Which of 12 crystals of space group C2/m has a volume per atom of 14.120 Å³, within 0.500 Å³? The volume per atom is calculated for one candidate at a time with LDA in SIESTA.

The mean atomic mass of each candidate is already known and is listed below.

```
candidate  mean atomic mass (u)
Sn2OF5                       44
GeSnSe4                      85
Ti2NbSe6                     74
MgGeO3                       29
W2TeS3                       99
Nb4SiCN2                     55
HfTaSe4                     113
MoP2                         53
Ti7C2N5                      31
NbW4                        166
TaTe2                       145
Sc3AlN4                      27
```

Earlier results for crystals of space group C2/m show that those with a higher mean atomic mass mostly have a larger volume per atom. This guides the choice.

The search starts with TaTe2, which gives 25.120 Å³.

The result exceeds the target. Next is a crystal with a lower mean atomic mass, MoP2 (53 u), which gives 14.209 Å³.

The target value 14.120 Å³ is met by this crystal, and the search stops.